## Finding the pressure that gives GaBPN (P3m1) a chosen lattice parameter c

Let's find the pressure at which the lattice parameter c of GaBPN (P3m1) hits 8.789 Å, within 0.020 Å. We use CP2K with LDA for each run. The settings we can run are 0, 0.5, 1, 1.5 and 2 GPa, and those are the only ones available to us.

The first run is at 2 GPa, and it gives 8.718 Å.
The result is too low. It helps to recall that pressure usually shortens the lattice parameters. Following that, we try 1.5 GPa, which gives 8.782 Å.
Close enough, so no further runs are needed.